## Locating a desired volume per atom among crystals of space group P4/mmm that contain oxygen

This section looks among 14 crystals of space group P4/mmm that contain oxygen for one whose volume per atom lies within 0.20 Å³ of 11.92 Å³. Each candidate was calculated in turn with PBEsol in VASP 6.6.1. The mean atomic mass of each candidate is already known and is listed below.

\begin{tabular}{lr}
\hline
candidate & mean atomic mass (u) \\
\hline
MgZrAl2O6 & 26.55 \\
La2ZnSiO6 & 46.73 \\
KYMo2O6 & 41.59 \\
NaHf2BiO6 & 68.49 \\
BaSnTeO2 & 83.13 \\
SrHfSnPbO6 & 68.80 \\
TiPbSO2 & 63.83 \\
LaLuAl2O6 & 46.38 \\
LaSc2AlO6 & 35.18 \\
SrFeCO2 & 37.49 \\
NbFeSn2O6 & 48.22 \\
Ba3Zr2NbO9 & 55.42 \\
Ca2FeNiO6 & 29.07 \\
Cr2MoO9 & 28.66 \\
\hline
\end{tabular}

Earlier results for crystals of space group P4/mmm that contain oxygen show that those with a higher mean atomic mass mostly have a larger volume per atom, and I used this to guide the choice. A first calculation for SrFeCO2 gave 11.44 Å³. With the result too low, a higher mean atomic mass was called for, and KYMo2O6 (41.59 u) came next, giving 12.02 Å³. That places the crystal within the tolerance, and the search among the candidates ended there.